At which thickness of a film with (010) faces does the band gap of ZnCd3Te4 (Cm) come to 2.021 eV, within 0.050 eV? We determine this with PBEsol in CP2K 2026.2. Only the settings 4.5, 6.8, 9 and 11.3 Å are open to calculation.

At 9 Å, the first run yields 1.857 eV. Since the result is too low and one run does not fix the direction, a second run follows at 4.5 Å. It gives 2.596 eV.

The target lies between the results at 4.5 Å and 9 Å, so we try 6.8 Å, which lies between them, and obtain 2.001 eV. This lies within the tolerance of the target, so the search ends.

The following table summarises all of these runs in the sequence in which they are carried out.

| thickness (Å) | band gap (eV) |
|---|---|
| 9 | 1.857 |
| 4.5 | 2.596 |
| 6.8 | 2.001 |